For 12 crystals that contain ytterbium, the aim is to find one with a formation energy of −2.946 eV/atom (tolerance 0.100 eV/atom). The formation energy was obtained one candidate at a time, using MACE-MPA-0 in MACE.

Values of mean nearest-neighbour distance known from earlier calculations are listed below for each candidate:

```
candidate	structure	mean nearest-neighbour distance (Å)
YbYAl2O6	P-3m1	1.9443
YbMg2	P6_3/mmc	3.2460
YbNb2O6	P4/mmm	2.0467
Yb4SO3	Pm-3m	2.5088
Yb3SnO	Pm-3m	2.5937
YbZnS2	R-3m	2.6486
YbLaAl2O6	P-3m1	1.9593
YbGdAl2O6	P-3m1	1.9450
YbLuAl2O6	P-3m1	1.9374
YbTlSeS	R3m	2.8953
YbBiSb	Amm2	3.2240
Yb2TiSnO6	P4/mmm	2.0912
```

The choice was guided by a trend seen in earlier results for crystals that contain ytterbium: a larger mean nearest-neighbour distance mostly comes with a higher formation energy.

A first calculation for YbLuAl2O6 yields −3.177 eV/atom. As the result is below the target, YbNb2O6 was chosen next for its larger mean nearest-neighbour distance (2.0467 Å). This gives −2.930 eV/atom. The result lies within tolerance, so this is the crystal being searched for.